# A crystal with a set band gap among crystals that contain gallium

Among 10 crystals that contain gallium, one with a band gap of 1.50 eV, within 0.06 eV, is sought. Each candidate gets a separate PBE calculation in VASP 6.6.1.

Earlier calculations give the volume per atom of each candidate:

```json
[
  {"candidate": "Ga2InP3 (P3m1)", "volume per atom (Å³)": 22.7},
  {"candidate": "LaScGaN3 (P3m1)", "volume per atom (Å³)": 13.1},
  {"candidate": "Ta2AlGa (Cmmm)", "volume per atom (Å³)": 16.7},
  {"candidate": "TiGaSb (Fdd2)", "volume per atom (Å³)": 18.8},
  {"candidate": "Ga5In3P8 (P3m1)", "volume per atom (Å³)": 22.9},
  {"candidate": "GaAs (Pa-3)", "volume per atom (Å³)": 21.9},
  {"candidate": "Ga3In4As7 (R3m)", "volume per atom (Å³)": 27.1},
  {"candidate": "Al2Ga3InN6 (Pm)", "volume per atom (Å³)": 12.0},
  {"candidate": "Al2GaB2N5 (R3m)", "volume per atom (Å³)": 9.0},
  {"candidate": "GaInBiAs (P3m1)", "volume per atom (Å³)": 31.6}
]
```

Among crystals that contain gallium, earlier results link a larger volume per atom to a smaller band gap in most cases. The search uses this.

The first run, on Ga2InP3, yields 0.78 eV. The value falls short of the target, which points to a smaller volume per atom. Ta2AlGa, with 16.7 Å³, gives 0.00 eV. The value of Ta2AlGa went the wrong way, so the volume per atom does not settle the result on its own. The search continues. A smaller volume per atom should raise the result, so Al2GaB2N5 (9.0 Å³) follows and gives 2.88 eV. The last two results, joined by a straight line, place the target at a volume per atom of about 12.7 Å³. LaScGaN3, at 13.1 Å³, is nearest and gives 0.73 eV. A straight line through the last two results puts the target at a volume per atom of about 11.6 Å³. Of the remaining candidates, Al2Ga3InN6 comes nearest, at 12.0 Å³, and gives 1.49 eV. This crystal is the one sought, and the search ends.